Here we search 9 crystals of space group R3m for one with a minimum optical phonon frequency of 95.21 cm⁻¹, with a tolerance of 2.00 cm⁻¹. Each step is a SevenNet-0 calculation in SevenNet 0.13.0 for a single candidate. From earlier calculations, we already know the bulk modulus of each candidate. They are listed here.

```
candidate	bulk modulus (GPa)
Li2Cd2PN	63.46
Si6GeSnC6	154.01
Sc2Al2SnC2	84.31
NbSi6C7	204.65
GaAuTeSe	44.38
TaNbSiC	203.45
TaSi4C5	202.51
LiScTe2	19.90
HfVMoC2	243.96
```

For crystals of space group R3m, earlier results suggest that a higher bulk modulus usually goes with a higher minimum optical phonon frequency. This helps us decide which candidate to try. The first candidate is TaSi4C5, and its minimum optical phonon frequency comes out as 79.70 cm⁻¹. The result is below the target. Following the rule of thumb, we move to a higher bulk modulus and choose HfVMoC2 (243.96 GPa), which gives 94.01 cm⁻¹. This is within the tolerance of the target, so this crystal is the one we were looking for.